The aim is to find the pressure that brings the band gap of HfWO5 (I4mm) to 1.82 eV with a tolerance of 0.01 eV. Calculations are carried out at the PBE level in Quantum ESPRESSO. The settings considered here are limited to 0, 2.5, 5 and 10 GPa.

The search begins at 5 GPa, where the value is 1.70 eV.

As the result lies below the target and the direction of change is not yet known, a second calculation is carried out at 10 GPa. It gives 1.83 eV.

The result agrees with 1.82 eV to within the tolerance, so the search ends here, after two runs in total.